To find out which biaxial strain in the (001) plane gives AlCuAsBr (I2_12_12_1) a volume per atom of 25.149 Å³, within 0.050 Å³, we carry out a series of PBE calculations in Quantum ESPRESSO. Calculations are available only at the following settings: -1.6, -0.8, 0, +0.8 and +1.6 %.

Starting at 0 %, the result is 25.661 Å³. The value so far is too high. Since stretching a crystal usually gives it more volume, the next setting to try is -0.8 %, which gives 25.470 Å³.

The last two runs, joined by a straight line, suggest about -2.14 %. We therefore try -1.6 %, the nearest available setting, which gives 25.128 Å³. This is close enough to 25.149 Å³ to end the search, which took three runs in total.